Suppose we want the mean nearest-neighbour distance of AuBiCl4 (Cmmm) to be 2.6136 Å, give or take 0.0020 Å. What pressure is needed? Calculations with SevenNet-0+D3(BJ), using SevenNet 0.13.0, will tell us. You cannot pick any setting you like, though. A run can be carried out at 0, 1.5, 3 and 6 GPa only.

Starting at 0 GPa, we obtain 2.6560 Å.

With the value currently too high, we can use the fact that pressure usually brings the atoms closer together. This points us to 3 GPa, which gives 2.6204 Å.

We are getting closer, but not yet there. Going further, to 6 GPa, gives 2.6134 Å.

The result is close enough to the target value of 2.6136 Å, so no further runs are needed.